**Finding a target band gap within crystals that contain sulfur**

The task is to find, among 13 crystals that contain sulfur, a crystal whose band gap is 2.32 eV, within 0.10 eV. Each candidate is calculated in turn with r2SCAN as implemented in VASP. The table below lists the formation energy of the candidates, as obtained in earlier calculations.

```
candidate            formation energy (eV/atom)
CdPb3Te2SeS (P1)                         -0.558
Ge3SeS2 (P-3m1)                          -0.143
ZrHfS4 (Pmmn)                            -1.556
AgHgSI (Pmma)                            -0.342
Sr4Te3S (Pm-3m)                          -2.076
CaMg2S3O12 (P6_3/m)                      -2.260
Zn3CdSeS3 (R3m)                          -0.885
ZnGa2S4 (I-42m)                          -0.889
ZnCd2HgS4 (Pc)                           -0.679
AlCdPS (R3m)                             -0.781
ZnCu2PbS4 (I-42m)                        -0.482
Ag4TeSe3S2 (Cm)                          -0.061
BeS (NiAs type)                          -0.655
```

Earlier results for crystals that contain sulfur show a tendency for the band gap to be smaller when the formation energy is higher. This is used to guide the selection.

For ZnGa2S4, the first candidate, the band gap comes out as 2.50 eV. Since the result is too high, the next candidate should have a higher formation energy. We choose AlCdPS, with -0.781 eV/atom, and obtain 2.35 eV. With this result, the crystal sought has been found, after two runs in total.